To identify which of 14 crystals of space group Pmmm reaches a longitudinal speed of sound of 3.77 km/s within 0.05 km/s, the longitudinal speed of sound is calculated candidate by candidate with EAM as implemented in LAMMPS. For all candidates the mean atomic mass is available beforehand, as given below.

| candidate | mean atomic mass (u) |
|---|---|
| Fe3Ni4Pt | 74.67 |
| Fe2Ni5Pt | 75.03 |
| Fe2Ni2PdPt3 | 115.09 |
| FeCoPd2 | 81.90 |
| Co2PdPt | 104.84 |
| Fe2CoNi3Pt2 | 92.11 |
| NiCu7Ag2Pt2 | 92.45 |
| Ag3Pt | 129.67 |
| FeCoPt2 | 126.23 |
| FeCoNi2 | 58.04 |
| CoNi4PdPt2 | 98.79 |
| TaCuAgPt | 136.86 |
| Fe3Co3Pt2 | 91.81 |
| Fe2CoNi4Pt | 75.06 |

The choice of candidates was guided by earlier results for crystals of space group Pmmm, according to which those with a higher mean atomic mass mostly show a lower longitudinal speed of sound. The first candidate is FeCoPd2, for which a longitudinal speed of sound of 5.08 km/s is obtained. The result lies above the target. Accordingly, TaCuAgPt, whose mean atomic mass of 136.86 u is higher, is calculated next and gives 3.81 km/s. This crystal meets the target within the tolerance and is thus the one being looked for.